Selecting a crystal from crystals of the Cu3Au type by its density

To find the crystal among 12 crystals of the Cu3Au type whose density is 10.939 g/cm³, within 0.500 g/cm³, the candidates were calculated one by one with the unnamed code at the PBE level.

For each candidate, the mean atomic mass is already known, as shown in the table below.

```
candidate  mean atomic mass (u)
Sr3Ru                      91.0
BTe3                       98.4
BaNa3                      51.6
Sr3Mo                      89.7
CrOs3                     155.7
Ba3Be                     105.3
BeTl3                     155.5
Nb3Re                     116.2
SiSe3                      66.2
Ca3Bi                      82.3
Re3Te                     171.6
SnO3                       41.7
```

Earlier results for crystals of the Cu3Au type show that those with a higher mean atomic mass mostly also have a higher density, and this trend was used to guide the choice of candidates. Starting with SnO3, the density comes out as 6.921 g/cm³. Since the result is too low, I chose a crystal with a higher mean atomic mass next, namely SiSe3 (66.2 u), and it gives 5.484 g/cm³. This does not fit the rule of thumb, since the result for SiSe3 is further from the target, which means that more than the mean atomic mass is involved, and the search continues. Because the last result is too low, Ba3Be was taken next, as its mean atomic mass of 105.3 u is higher, and the calculation gives 4.095 g/cm³. Against the rule of thumb, Ba3Be moved the result further from the target, which shows that the mean atomic mass alone does not decide the outcome, and the search goes on. Because the last result is too low, CrOs3 was taken next, as its mean atomic mass of 155.7 u is higher, and the calculation gives 18.763 g/cm³. A linear estimate from the last two results places the target near a mean atomic mass of 128.8 u. Among the candidates left, Nb3Re is closest at 116.2 u, and its result is 10.913 g/cm³. This meets the target of 10.939 g/cm³ within the tolerance, so the search ends with this crystal after five runs.